Among 8 crystals of space group R3m, a crystal with a minimum optical phonon frequency of 196.0 cm⁻¹, within 6.0 cm⁻¹, is sought. Each minimum optical phonon frequency comes from an r2SCAN calculation in the unnamed code, done one candidate after another.

From earlier calculations, the volume per atom is known for every candidate:

```
candidate,volume per atom (Å³)
MgSiN2,10.800
Ga4In3P7,22.577
TaNbMoC2,12.383
GaIn3P4,24.381
In2CS,20.952
GaIn6P7,24.979
InBSbAs,21.845
TiMoN,12.139
```

In earlier results for crystals of space group R3m, crystals with a larger volume per atom mostly show a lower minimum optical phonon frequency, and the candidates are chosen accordingly. For the first candidate, TaNbMoC2, the result is 105.5 cm⁻¹. Since the result is too low, MgSiN2 is chosen for its smaller volume per atom (10.800 Å³). It gives 214.0 cm⁻¹. From a linear estimate through the last two results, the target lies near a volume per atom of 11.063 Å³. The closest remaining candidate is TiMoN, at 12.139 Å³, giving 193.1 cm⁻¹. This meets the target: TiMoN gives 193.1 cm⁻¹, after three runs.